# Finding the share of Sn replaced by Pb that gives SnTe (rock salt) a chosen Young's modulus

Calculations with r2SCAN+rVV10 in the unnamed code are used to find the share of Sn replaced by Pb at which the Young's modulus of SnTe (rock salt) comes to 78 GPa, within 1 GPa. The available runs cover 0, 25, 50, 75 and 100 % and nothing in between.

The first run, at 50 %, gives 72 GPa. To see which way the value moves after a first result that is too low, we add a run at 75 % and obtain 70 GPa. The value moved away from the target. We turn around and try 0 %, which gives 78 GPa. The run at 0 % gives 78 GPa, close enough to 78 GPa, and the search ends after three runs.

The table below lists every run described above, in the order in which it was made.

| share replaced (%) | Young's modulus (GPa) |
|---|---|
| 50 | 72 |
| 75 | 70 |
| 0 | 78 |